Finding the biaxial strain in the (110) plane that gives La2Ti2O7 (Fd-3m) a set band gap

Using r2SCAN in GPAW, we searched for the biaxial strain in the (110) plane giving a band gap of 3.22 eV for La2Ti2O7 (Fd-3m), to within 0.01 eV. The available runs covered 0, +1, +2 and +3 % and no other settings.

A first run at 0 % gave 3.28 eV. With the first run at one end of the range and its value too high, the remaining settings all lay on one side. We ran +2 % next and obtained 3.14 eV.

Following a straight line through the previous two runs to about +0.9 %, we ran at the nearest setting, +1 %, and obtained 3.21 eV. The value was within the tolerance, which ended the search.